The task is to find the biaxial strain in the (0001) plane at which Si6Ge5C (P3m1) has a mean nearest-neighbour distance of 2.297 Å, within 0.001 Å, using PET-OMat-S calculations in UPET 0.3.1. Here the choice is restricted: a run can be set up at -0.8, 0, +0.8 and +1.6 %, but nowhere else.

A first calculation is made at +1.6 %. It returns 2.308 Å. The result so far is too high, and physics points the way: stretching a crystal usually moves its atoms apart. Moving accordingly to 0 % gives 2.287 Å. A linear estimate puts the target at about +0.76 %. With +0.8 % as the closest available setting, the calculation returns 2.297 Å. This lands close enough to the target of 2.297 Å, and the search stops there.